We search 9 crystals of space group R3m for a mean nearest-neighbour distance of 2.58 Å, with a tolerance of 0.01 Å, calculating one candidate at a time with MACE-MPA-0 in MACE. We already know the mean atomic mass of all the candidates. The values are listed below.

\begin{tabular}{lr}
\hline
candidate & mean atomic mass (u) \\
\hline
Ti2Si3Sn2C3 & 45.3 \\
BaCaTi2O6 & 36.9 \\
CoNiPd2 & 82.6 \\
NaNbO3 & 32.8 \\
ScGa3B3 & 40.9 \\
Si7Ge3 & 41.4 \\
Zn6CdO7 & 44.0 \\
Zr2HfNbN4 & 63.7 \\
ScGaN2 & 35.7 \\
\hline
\end{tabular}

Earlier results for crystals of space group R3m show that those with a higher mean atomic mass mostly have a larger mean nearest-neighbour distance, and we use this to guide the choice. For BaCaTi2O6, the first candidate, the calculated mean nearest-neighbour distance is 2.02 Å. Since the value is too low, we try Zr2HfNbN4, whose mean atomic mass is higher at 63.7 u. The result is 2.26 Å. The value lies below the target, and the next choice is therefore CoNiPd2, with a higher mean atomic mass of 82.6 u. Its result is 2.58 Å. CoNiPd2 meets the target with 2.58 Å, after three runs.